Which strain along [001] under uniaxial stress gives Zr2HfTiSi4 (Pm) a transverse strain of 0.491 %, to within 0.040 %? PBE runs in VASP 6.6.1 settle this. The accessible settings are limited to -2, -1, +1 and +2 %.

The first run, at -1 %, gives 0.228 %.

So far the value is too low, and a crystal that is stretched in one direction usually shrinks across it. Hence the next run uses -2 %. Result: 0.471 %.

The target 0.491 % is met within the tolerance, and the search ends.